The aim is to find the biaxial strain in the (001) plane at which the minimum direct gap of Pb4TeSe2S (C2/m) equals 0.72 eV, within a tolerance of 0.01 eV. The calculations use HSE06 in PySCF 2.15.1. Prior to these calculations, all structures were relaxed with r2SCAN. The set of settings at which calculations were possible is limited to -1.5, -0.75, 0, +0.75 and +1.5 %.

Calculated at −0.75 %, the value is 0.77 eV. As the value is too high and the direction of change is not yet known, a further calculation is performed at +0.75 %. It gives 0.84 eV. A linear estimate from the last two runs places the target near −1.82 %. The closest setting that can be used is −1.5 %, and there the value is 0.72 eV. The target is thus reached within the tolerance, and the search ends here.